Using PBEsol in Quantum ESPRESSO, we search for the pressure that brings the density of CoNi2Pd3Si3 (I-4m2) to 7.75 g/cm³, accepting any result within 0.02 g/cm³. The calculations can be done at 0, 3, 6 and 12 GPa and at no other settings.

At 0 GPa, the starting point, the result is 7.62 g/cm³.

Our current value was too low. Physics helps here: pressure raises the density. That fixes the side of the next setting, 3 GPa, and the run there gave 7.75 g/cm³. That meets the target of 7.75 g/cm³ within the tolerance, which ends the search after two runs.